Finding the share of Se replaced by Te at which TiMoSe4 (single layer) reaches a target lattice parameter b

For TiMoSe4 (single layer), which share of Se replaced by Te brings the lattice parameter b to 6.00 Å, within 0.03 Å? We calculate it with MACE-MPA-0, using MACE. The available runs are at 0, 12.5, 50 and 100 % only.

Starting from 50 %, we obtain 6.08 Å.

This is above the target, and one run is not enough to know which way to move. At 12.5 % the result is 5.94 Å.

So the search ends without a match. 12.5 % and 50 % are adjacent settings that bracket 6.00 Å, but neither is close enough. Of the two, 12.5 % is closer, giving 5.94 Å. A linear estimate puts the crossing at about 29 %.